Among 10 crystals of space group Cmmm, I want the one whose Fermi velocity comes to 5.739 ×10⁵ m/s within 0.100 ×10⁵ m/s. The Fermi velocity is calculated with PBE in SIESTA 5.4.2, candidate by candidate.

Earlier calculations give the following volume per atom for the candidates:

| candidate | volume per atom (Å³) |
|---|---|
| NbRu | 16.039 |
| Fe2CoNi | 11.379 |
| Fe2CoPd | 12.707 |
| NiCu | 11.349 |
| CoNiPt2 | 13.503 |
| TiW | 16.285 |
| VW3 | 15.532 |
| CuRh | 13.427 |
| TaAl | 16.811 |
| Fe2CoPt | 12.904 |

For crystals of space group Cmmm, earlier results suggest that the Fermi velocity is mostly higher where the volume per atom is larger. I pick candidates on that basis. I start with Fe2CoPt: 2.967 ×10⁵ m/s. That is below the target. I move to a larger volume per atom and take TaAl (16.811 Å³), which gives 5.696 ×10⁵ m/s. This is the crystal I was looking for, and the search ends after two runs.